Problem: for ZrMoTeSe3 (P3m1), which biaxial strain in the (0001) plane brings the density to 6.41 g/cm³ within 0.01 g/cm³? Each trial is an r2SCAN+rVV10 calculation in VASP. The search is restricted to -2.4, -1.6, -0.8 and 0 %, since no other settings can be run.

A first run at 0 % yields 6.33 g/cm³. So far the result is too low, and stretching a crystal usually lowers its density. This points to −1.6 %, which gives 6.48 g/cm³. A straight line through the last two runs reaches the target at about −0.85 %. The nearest available setting is −0.8 %, which gives 6.40 g/cm³. This lies within the tolerance, so the search ends after three runs.

For reference, all runs of this exercise are tabulated below in the order performed.

```json
[
  {"strain (%)": 0, "density (g/cm³)": 6.33},
  {"strain (%)": -1.6, "density (g/cm³)": 6.48},
  {"strain (%)": -0.8, "density (g/cm³)": 6.40}
]
```